The task is to find, among 11 crystals of space group P-6m2, a crystal whose maximum zone-centre phonon frequency without LO shift is 625 cm⁻¹ within 20 cm⁻¹. Each candidate is computed in turn with MACE-MPA-0 in MACE.

The mean atomic mass of each candidate is already known and listed below.

| candidate | mean atomic mass (u) |
|---|---|
| Sc2GaInS6 | 47 |
| Mn6NiIr | 73 |
| CoCu2Se3 | 70 |
| CoCu6Pt | 79 |
| Al5CuRu4 | 60 |
| AlGaIn2Se6 | 80 |
| Sc2CoSnO6 | 36 |
| HfCo6Si2Ge4 | 68 |
| CaPbP | 93 |
| KNbNCl | 45 |
| ScAlN2 | 25 |

Since earlier results for crystals of space group P-6m2 show that a higher mean atomic mass mostly comes with a lower maximum zone-centre phonon frequency without LO shift, the mean atomic mass serves as a guide. For Mn6NiIr, the first candidate, the result is 229 cm⁻¹. To bring the value up, the next candidate has a lower mean atomic mass: ScAlN2 (25 u). It returns 631 cm⁻¹. This is the crystal we were looking for, so the search ends.